Setting the band gap of AlB2AsP2 (P3m1) through the strain along [0001] under uniaxial stress

Target: a band gap of 1.34 eV for AlB2AsP2 (P3m1), within 0.02 eV. The setting varied is strain along [0001] under uniaxial stress, and each run is carried out with G0W0@PBE in ABINIT. The crystal structures were relaxed beforehand with PBE. Only the settings -1.2, 0, +1.2 and +2.4 % are available for runs in this workflow.

The first run, at +2.4 %, gives 1.09 eV. With the first run at the limit of the range giving too low a value, the remaining settings all lie on one side of it. Of these, +1.2 % is taken next. The result is 1.20 eV. The last two runs, joined by a straight line, point to about -0.3 %. Running at the nearest available setting, 0 %, gives 1.33 eV. The run at 0 % gives 1.33 eV, which is close enough to 1.34 eV. In total, three runs were needed.

The following table records each of the runs in turn, from first to last.

| strain (%) | band gap (eV) |
|---|---|
| 2.4 | 1.09 |
| 1.2 | 1.20 |
| 0 | 1.33 |